The question is which of 9 crystals that contain aluminium reaches a band gap of 4.585 eV within 0.200 eV. Calculations with AM05 in VASP address one candidate at a time. The table below lists the mean nearest-neighbour distance of every candidate, taken from earlier calculations.

\begin{tabular}{lrr}
\hline
candidate & structure & mean nearest-neighbour distance (Å) \\
\hline
AlCuSn & I4mm & 2.68 \\
ScAlO3 & R3c & 1.91 \\
AlGaInSb3 & P3m1 & 2.69 \\
Al2Au & CdI2 type & 2.67 \\
Al2GaB3N6 & P3m1 & 1.66 \\
BaZrAl2O6 & P4/mmm & 2.00 \\
Al2Ga2InP5 & Imm2 & 2.39 \\
AlCu7 & Fm-3m & 2.55 \\
Al2O3 & R-3 & 1.86 \\
\hline
\end{tabular}

The choice relies on earlier results for crystals that contain aluminium: where the mean nearest-neighbour distance is larger, the band gap is mostly smaller. The search begins with AlCuSn, which gives 0.000 eV. The value is too low. Al2O3, with a smaller mean nearest-neighbour distance of 1.86 Å, comes next and gives 5.916 eV. The last two results, joined by a straight line, place the target near a mean nearest-neighbour distance of 2.04 Å. BaZrAl2O6, with 2.00 Å, is closest of those left. Result: 1.722 eV. By a linear estimate from the last two results, the target lies at about 1.90 Å in mean nearest-neighbour distance. Next is ScAlO3 (1.91 Å): 4.707 eV. This is the crystal that was sought. The search ends.